Search over the biaxial strain in the (001) plane for a target volume per atom of ZrTi3S8 (C222)

Using PBE in VASP 6.6.1, we searched for the biaxial strain in the (001) plane at which the volume per atom of ZrTi3S8 (C222) came to 20.990 Å³, within 0.020 Å³. Because runs were possible at -1.5, -1, -0.5 and 0 % only, the search was restricted to this set of settings.

The first run, at 0 %, gave 21.252 Å³. At this point the value was too high. From physics, stretching a crystal usually gives it more volume. Following this, -0.5 % was run next and gave 21.119 Å³. From a straight line through the two most recent runs, the target lay at about -0.98 %. The next run was made at -1 %, the nearest available setting, and gave 20.986 Å³. This result was close enough to the target of 20.990 Å³, and the search was stopped after three runs.